Using LDA in CP2K, we calculate the density of 11 crystals that contain arsenic one by one until one comes within 0.100 g/cm³ of 4.428 g/cm³. The table below gives the mean atomic mass of each candidate, which is known beforehand.

```
candidate  structure  mean atomic mass (u)
Al8AsP7          R3m                    32
GaAl3As4         R3m                    56
InAgAsCl        P3m1                    83
CaZn2As2       P-3m1                    64
AlB2As3        P-6m2                    46
CdSnAs2        I-42d                    95
Ga8As5P3        Amm2                    64
B2SbAs         P-4m2                    55
AgBiAsI          R3m                   130
Al4As3P           Cc                    45
TiAs       NiAs type                    61
```

Earlier results for crystals that contain arsenic show that those with a higher mean atomic mass mostly have a higher density. We use that to pick the next candidate.

The first candidate, Ga8As5P3, gives 5.013 g/cm³. That is too high, so we pick a crystal with a lower mean atomic mass next: B2SbAs, whose mean atomic mass is 55 u. It gives 5.926 g/cm³. For B2SbAs, the value went the wrong way despite the rule of thumb. Clearly the mean atomic mass does not tell the whole story, but we keep going. To bring the value down, we choose a crystal with a lower mean atomic mass, namely Al4As3P (45 u). The result is 3.476 g/cm³. Drawing a straight line through the last two points, the target should be near a mean atomic mass of 49 u. We take AlB2As3 (46 u), the nearest one left, and get 4.396 g/cm³. The result falls inside the tolerance, so this crystal is the one we were after.